To find the share of Ge replaced by Si that brings the volume per atom of HfMn3Fe3Ge6 (P2) to 12.25 Å³ (tolerance 0.04 Å³), we ran a series of PBEsol calculations in the unnamed plane-wave code. Within this study, runs can be made at 0, 16.7, 66.7, 83.3 and 100 % and at no other setting.

A first calculation at 83.3 % results in 12.32 Å³. To establish a direction after this too-high value, we calculated at 16.7 %, obtaining 13.06 Å³. The last step went the wrong way, so the next run was made on the other side, at 100 %. It gives 12.14 Å³. No setting reached the target of 12.25 Å³. The neighbouring settings 83.3 % and 100 % bracket it, but neither result lies within the tolerance. The closest is 83.3 %, with 12.32 Å³, and linear interpolation between the two results places the target at about 90 %.